## Finding the isotropic strain that gives CsPbBr3 (cubic perovskite) a wanted volume per atom

We want the volume per atom of CsPbBr3 (cubic perovskite) to come to 35.7 Å³, within 0.2 Å³, by changing the isotropic strain. Calculations with LDA in the unnamed plane-wave code show when it does. Keep in mind that runs can be done at -3, -2.4, -1.8, -1.2, -0.6 and 0 % and nowhere in between.

At 0 %, the first result is 38.4 Å³. Because a stretched lattice has more volume per atom, a value that is too high points to -1.2 %. That run gives 37.1 Å³. From the last two runs, a linear estimate puts the target at about -2.49 %. At -2.4 %, the nearest available setting, the result is 35.7 Å³. This meets the target within the tolerance, and the search ends.